Here the pressure is varied until the calculated lattice parameter a of RuMoN (I-4m2) lies within 0.0020 Å of 4.1040 Å. All runs use PET-OMat-S in UPET 0.3.1. Runs are possible only at the following settings: 0, 4, 8 and 12 GPa.

The search begins at 0 GPa, where the calculation gives 4.1253 Å.

The latest result is too high. The next setting is taken from the side indicated by the fact that pressure usually shortens the lattice parameters, so the search proceeds to 8 GPa, where the value is 4.0990 Å.

The target lies between the results at 0 GPa and 8 GPa, so the next run is at 4 GPa, between the two. It gives 4.1114 Å.

The settings 4 GPa and 8 GPa are neighbours among those available, and the target of 4.1040 Å lies between their results, yet neither result falls within the tolerance. The closest is 8 GPa, with 4.0990 Å. A straight line between the two results reaches the target at about 6.4 GPa.